Task: find the share of Si replaced by As at which the lattice parameter b of ZrHfTi2Si4 (Pm) reaches 3.743 Å, within 0.003 Å. Each run calculates the lattice parameter b with PET-OMat-S in UPET 0.3.1. Only the settings 0, 6.25, 12.5 and 25 % are available for runs.

Starting at 6.25 %, the result is 3.724 Å. The value is too low. With only one run the direction is unknown, so the next run probes 0 % and gives 3.706 Å. A straight line through the last two runs reaches the target at about 12.8 %. The nearest available setting, 12.5 %, gives 3.742 Å. This is within the tolerance, so the search ends.